I wanted to know at which pressure the mean nearest-neighbour distance of LaScO3 (P3m1) would come to 2.1807 Å, within 0.0008 Å. This was worked out with PBEsol calculations in SIESTA 5.4.2. The only settings at which runs could be carried out were 0, 1.5, 3 and 4.5 GPa.

At 0 GPa, the first calculation gave 2.1826 Å.

At this point the value was too high. From physics, pressure usually brings the atoms closer together. Following this, 1.5 GPa was run next and gave 2.1786 Å.

The search ended without a suitable setting. The target of 2.1807 Å lay between the results for 0 GPa and 1.5 GPa, which are neighbouring settings, but neither result was within the tolerance. The closer one was 0 GPa, with 2.1826 Å, and a straight line between the two results reached the target at about 0.7 GPa.